We look for the biaxial strain in the (11-20) plane at which IrRu3 (P-3m1) has a strain normal to the plane of −0.6 %, within 0.1 %, and run PET-OMat-S calculations in UPET to find it. Runs exist only at the following settings: -2, -1, +1 and +2 %.

The first run, at +2 %, gives −1.2 %.

The current value is too low, and a crystal that is stretched in a plane usually gets thinner across it. The search therefore continues with +1 %, where it finds −0.6 %.

The target, −0.6 %, is reached within the tolerance, and the search stops.